The task is to find, among 10 crystals of space group P-4m2, a crystal with a density of states near the Fermi level of 0.75 states/eV per atom, within 0.02 states/eV per atom. Candidates are calculated one after another with PBE in VASP. Structural relaxation was carried out beforehand, with PBEsol. The table below lists the candidates together with their mean atomic mass, which is already known.

```
candidate,mean atomic mass (u)
Al3Ga3Cd2,64.37
La3Sc3Hg2C2,97.68
Fe2Co3Pt3,109.22
NbCo3Cu3Os,81.32
Fe2Co3Ni3,58.07
Fe2Co3Pd3,75.97
NbCo3Cu3Ru,70.18
Sr3Zr3In2N2,79.42
RbVCuN2,45.59
Y2Ti2S3O3,41.77
```

Among crystals of space group P-4m2, a higher mean atomic mass has mostly been found together with a higher density of states near the Fermi level in earlier results. The search makes use of this.

The calculation for Fe2Co3Pt3, the first candidate, yields 0.82 states/eV per atom.

The value is above the target, which points to a lower mean atomic mass. Accordingly, La3Sc3Hg2C2 (mean atomic mass 97.68 u) is calculated and gives 0.78 states/eV per atom.

A linear estimate from the last two results suggests a mean atomic mass of about 89.02 u. The closest remaining candidate is NbCo3Cu3Os, at 81.32 u, which yields 1.04 states/eV per atom.

The result for NbCo3Cu3Os moved away from the target, against the rule of thumb, so the mean atomic mass is not all that counts. The search continues. Since the value lies above the target, Fe2Co3Ni3 follows, with its lower mean atomic mass of 58.07 u. It yields 0.74 states/eV per atom.

This crystal is therefore the one that was sought, and the search ends here.